The question is which of 9 crystals that contain zirconium has a density of 7.934 g/cm³, within 0.200 g/cm³. The density is calculated with LDA in VASP, one candidate after the other. For all candidates, the mean atomic mass is known in advance:

```
candidate,structure,mean atomic mass (u)
ZrP2,Pnma,51.1
Zr3TiO8,Pm-3m,37.5
ZrO3,ReO3 type,34.8
ZrCu5,F-43m,68.2
ZrAl2,P6_3/mmc,48.4
ZrTi,rock salt,69.5
ZrRu,CsCl type,96.1
ZrSiS,P4/nmm,50.5
Zr2N,rutile,65.5
```

The choice follows a trend seen in earlier results for crystals that contain zirconium. When the mean atomic mass is higher, the density is mostly higher too. The search begins with ZrCu5, which gives 8.947 g/cm³. This is too high. So a crystal with a lower mean atomic mass is next: ZrP2, with 51.1 u. It gives 5.312 g/cm³. The last two results give a linear estimate: a mean atomic mass of about 63.4 u. Of the candidates left, Zr2N is closest, at 65.5 u. It gives 7.043 g/cm³. The search ends without a match. Based on the results so far and the search rule, the wanted crystal should have a mean atomic mass between 65.5 u and 68.2 u. No untried candidate has a mean atomic mass in that range. The closest result was for Zr2N, with 7.043 g/cm³.